Using the unnamed code with RS-DDH, we search for the strain along [11-20] under uniaxial stress at which the minimum direct gap of InSe (P6_3/mmc) comes to 1.34 eV within 0.01 eV. The geometries were taken from an earlier relaxation carried out with r2SCAN+D3(BJ). The choice is restricted to the settings -1, -0.5, 0, +0.5 and +1 %, since runs are possible at these values only.

Our first run is at +0.5 % and gives 1.24 eV. That falls short of the target, but with one point we cannot say which way to move. A run at 0 % gives 1.27 eV. A straight line through the last two runs reaches the target at about -1.17 %. The nearest available setting is -1 %, which gives 1.35 eV. With the result inside the tolerance around the target of 1.34 eV, the search is complete.